**Which biaxial strain in the (0001) plane gives TaW3Se8 (P-6m2) the wanted strain normal to the plane**

The strain normal to the plane of TaW3Se8 (P-6m2) is to be brought to 0.65 % (tolerance 0.07 %) by varying the biaxial strain in the (0001) plane. Each run uses rev-vdW-DF2 in VASP 6.6.1. Only the following settings are open for runs: -1.6, -0.8, +0.8 and +1.6 %.

At +0.8 % the first run gives -0.34 %.

With the value too low, -1.6 % is taken next, since a crystal that is stretched in a plane usually gets thinner across it. Obtained: 0.69 %. The target was 0.65 %, and this result is within tolerance. Done.